Which biaxial strain in the (110) plane gives Sr2ZrSnO6 (I4/m) a minimum direct gap of 3.459 eV, within 0.030 eV? This is determined with PBE in CP2K 2026.2. Runs are possible only at the following settings: -2, -1, 0, +1 and +2 %.

The search starts at 0 %, with a result of 3.592 eV. This is too high, and one run does not show which way to go. A second run at −1 % gives 3.726 eV. By a straight line through the last two runs, the target lies near +1.0 %. At +1 %, the nearest available setting, the result is 3.455 eV. That is close enough to the target, so the search stops here.

The following table collects the runs in the sequence in which they were performed.

```json
[
  {"strain (%)": 0, "minimum direct gap (eV)": 3.592},
  {"strain (%)": -1, "minimum direct gap (eV)": 3.726},
  {"strain (%)": 1, "minimum direct gap (eV)": 3.455}
]
```